To find a crystal with a formation energy of −1.78 eV/atom, within 0.07 eV/atom, among 11 crystals of three elements, the candidates are calculated successively with PBE in VASP 6.6.1. The table below gives the mean atomic mass of every candidate, which is known in advance.

```
candidate  structure  mean atomic mass (u)
HfWO4          I-4m2                  71.1
Tb5Co2Pb      I4/mcm                 140.0
Al3CdNi12     P4/mmm                  56.1
GePb2C            Cm                 124.8
Al2Ni2Si    P6_3/mmc                  39.9
Zr3Si3N8        Imm2                  33.6
LiCuF2        P4/mmm                  27.1
K2AuP           Cmcm                  76.5
Y4Co7Ge6       Im-3m                  70.8
Cu3AuO8         Amm2                  43.0
Zn2As2O7        C2/m                  35.7
```

Earlier results for crystals of three elements show that those with a higher mean atomic mass mostly have a higher formation energy, and this guides the choice of candidates.

The first calculation, for K2AuP, gives a formation energy of −0.51 eV/atom. The result lies above the target. A candidate with a lower mean atomic mass is therefore selected, namely Zr3Si3N8, at 33.6 u, and its calculation yields −1.00 eV/atom. To lower the result, the search moves to a lower mean atomic mass, selecting LiCuF2 (27.1 u). The value obtained is −1.80 eV/atom. The result matches the target of −1.78 eV/atom, so this crystal is the one sought.